Which pressure brings Ti2CS (P6_3/mmc) to the wanted lattice parameter a?

We look for the pressure at which the lattice parameter a of Ti2CS (P6_3/mmc) reaches 3.1117 Å, within 0.0050 Å, and answer this with LDA calculations in VASP 6.6.1. At present the workflow accepts just the settings 0, 2.5, 5 and 10 GPa.

The first run, at 0 GPa, gives 3.1469 Å.

The result so far is too high. Since pressure usually shortens the lattice parameters, the search moves to 2.5 GPa, which gives 3.1341 Å.

By a linear estimate, the target lies at about 6.9 GPa. The run at 5 GPa, the nearest available setting, gives 3.1218 Å.

The change goes the right way but does not reach the target yet. A run further on, at 10 GPa, gives 3.0989 Å.

The results for the neighbouring settings 5 GPa and 10 GPa straddle 3.1117 Å, and neither is close enough. The search settles on 5 GPa, the closer of the two, with 3.1218 Å. A linear fit between them reaches the target at about 7.2 GPa.